# Search over share of Sb replaced by As for a target volume per atom in AlGaIn2Sb4 (Pmm2)

Goal: find the share of Sb replaced by As at which AlGaIn2Sb4 (Pmm2) has a volume per atom of 32.4 Å³ within 0.3 Å³, using PBE+D3(BJ) calculations in SIESTA. At settings other than 0, 25, 62.5, 87.5 and 100 %, no runs can be done.

A first calculation at 87.5 % returns 26.7 Å³. That is too low, and one run does not show which way to go, so a second run follows at 25 %. It gives 30.6 Å³.

Right direction, but short of the target. Going on to 0 % gives 32.3 Å³. The target of 32.4 Å³ is met within the tolerance, and the search is complete after three runs.